### Looking among crystals that contain tin for a set mean nearest-neighbour distance

A mean nearest-neighbour distance of 2.4955 Å, to within 0.0200 Å, is wanted from among 16 crystals that contain tin. The mean nearest-neighbour distance is worked out in tblite with GFN1-xTB, one crystal at a time.

The candidates, with their known mean atomic mass:

| candidate | mean atomic mass (u) |
|---|---|
| Si5Ge3Sn2 (R3m) | 59.6 |
| Si10GeSn5 (P2) | 59.2 |
| Si7Sn (R3) | 39.4 |
| Si7Sn (P-43m) | 39.4 |
| SiGe5Sn2 (P3m1) | 78.6 |
| Si5Ge3SnC3 (Pm) | 42.8 |
| SiSn (C2/c) | 73.4 |
| Si3Ge4Sn2C (Cm) | 62.4 |
| Si6GeSnC8 (Cm) | 28.5 |
| Si2GeSn (Cm) | 61.9 |
| Si3Sn2 (R-3m) | 64.3 |
| Si2GeSn3 (I-4m2) | 80.8 |
| Si6GeSn (P1) | 45.0 |
| Si3Sn2 (C2/m) | 64.3 |
| Si4GeSnN8 (Pm) | 29.7 |
| Si7Ge2Sn3C2 (Cm) | 51.6 |

Among crystals that contain tin, a higher mean atomic mass has mostly gone with a larger mean nearest-neighbour distance in earlier results. The search uses this as a guide, within crystals that contain tin. Starting with Si6GeSn, the result is 2.4306 Å. Since the value is too low, Si7Ge2Sn3C2 is chosen for its higher mean atomic mass of 51.6 u. Its result is 2.1907 Å. This breaks the rule of thumb, as Si7Ge2Sn3C2 lies further from the target. Mean atomic mass is not everything, so the search carries on. Since the value is too low, SiSn is chosen for its higher mean atomic mass of 73.4 u. Its result is 2.4829 Å. This is the crystal in question, and the search ends.